Among 14 crystals that contain gallium, we look for one with a maximum zone-centre phonon frequency without LO shift of 686 cm⁻¹, within 10 cm⁻¹. Each candidate is calculated in turn with PET-OMAD-S in UPET. Earlier calculations give the bulk modulus of each candidate:

| candidate | structure | bulk modulus (GPa) |
|---|---|---|
| Li3GaIn | R3m | 35 |
| Ga3AsN2 | I-4m2 | 123 |
| YGa5N6 | P-3m1 | 197 |
| Y3Ga2InN6 | P3m1 | 127 |
| GaAuO2 | P6_3/mmc | 167 |
| AlGa2Sb2As | P3m1 | 54 |
| Ga7BP8 | Pm | 87 |
| YGa2N3 | P-3m1 | 183 |
| Li2GaRh | F-43m | 89 |
| Ga5InAs4P2 | Pm | 66 |
| Ga2In4AsP5 | Pm | 66 |
| Ga6AsP5 | Cm | 75 |
| Al3GaInAs5 | Imm2 | 64 |
| GaB2N3 | Imm2 | 291 |

The choice of candidate follows a pattern seen earlier for crystals that contain gallium. Where the bulk modulus is higher, the maximum zone-centre phonon frequency without LO shift is mostly higher as well.

We begin with Ga7BP8. Its maximum zone-centre phonon frequency without LO shift comes out as 621 cm⁻¹.

The last value is too low. A higher bulk modulus points to Ga3AsN2, at 123 GPa, which gives 552 cm⁻¹.

The result for Ga3AsN2 moved away from the target, against the rule of thumb. So the bulk modulus is not all that counts, and the search continues. Since the value falls short of the target, GaAuO2 follows, with a higher bulk modulus of 167 GPa. It yields 683 cm⁻¹.

That settles the search: this crystal is the one wanted.